Using r2SCAN in VASP 6.6.1, we search for the pressure at which the volume per atom of Zr4Al3C6 (P6_3/mmc) equals 11.8 Å³ within 0.1 Å³. Runs are possible only at 0, 2.5, 5 and 10 GPa.

The first result, at 0 GPa, is 12.3 Å³. So far the result is too high, and pressure lowers the volume per atom. The search therefore moves to 2.5 GPa, giving 12.2 Å³. The last two runs, joined by a straight line, point to about 12.5 GPa. The nearest setting available is 10 GPa, which gives 11.8 Å³. The result meets the target of 11.8 Å³ within tolerance, and the search is complete.